We want the pressure at which the mean nearest-neighbour distance of ZrSi2O6 (C222) reaches 1.642 Å, within 0.002 Å. Rigid-ion Morse calculations in LAMMPS answer this. Our data set gives results at 0, 2, 4 and 8 GPa only.

The search starts at 0 GPa, with a result of 1.647 Å. Our current result is too high. Because pressure usually brings the atoms closer together, we choose 2 GPa next. That run gives 1.639 Å. The search ends without a match. Results for 0 GPa and 2 GPa bracket the target of 1.642 Å, but both miss the tolerance. We report 2 GPa as the closest, at 1.639 Å. Linear interpolation puts the target near 1.3 GPa.